## Searching crystals that contain germanium for a given mean nearest-neighbour distance

We look among 12 crystals that contain germanium for one whose mean nearest-neighbour distance is 2.28 Å, to within 0.01 Å. Each candidate is calculated separately with PBE+D3(BJ) in GPAW.

Each candidate with its mean atomic mass, which we already have:

```
candidate,structure,mean atomic mass (u)
Ge2P2Te,P-3m1,67.0
LiAuGe,P6_3/mmc,92.2
GeSeS,P6_3mc,61.2
GeSnS4,I4_1/a,53.3
HfGeTe4,Cmc2_1,126.9
Ge3SnSeS7,P3m1,53.3
GeTe2,P4_2/nmc,109.3
CrWGe2Te6,R3,114.7
GeSnSe2S2,P2/m,68.9
VGeSe4,P-3m1,73.2
GeSnSe2S2,P2_1/m,68.9
GePbAs2,P3m1,107.4
```

Earlier results on crystals that contain germanium link the two properties. Where the mean atomic mass is higher, the mean nearest-neighbour distance is mostly larger as well, and this guides which candidate to try.

We start with CrWGe2Te6, which gives 2.61 Å. Above target. Next is GeSnS4, with a lower mean atomic mass of 53.3 u. Result: 2.28 Å. This crystal meets the condition, and the search ends here.